The aim was to find the share of Si replaced by Ge at which the electron affinity of SiC (single layer) reached 2.598 eV, within 0.010 eV. This was done with PBE calculations in GPAW 26.7.0. Runs could be performed only at 0, 25, 50, 75 and 100 %.

A first run was made at 100 % and gave 2.758 eV. Since the first run was at the limit of the range and gave too high a value, every remaining candidate lay on one side of it. The following run used 50 % and returned 2.644 eV.

Drawing a straight line through the last two results placed the target near 30 %. The closest setting available was 25 %, and it gave 2.603 eV. This was within the tolerance, and the search ended there.

For reference, the runs were gathered in the following table in chronological order.

```
share replaced (%)  electron affinity (eV)
100                                  2.758
50                                   2.644
25                                   2.603
```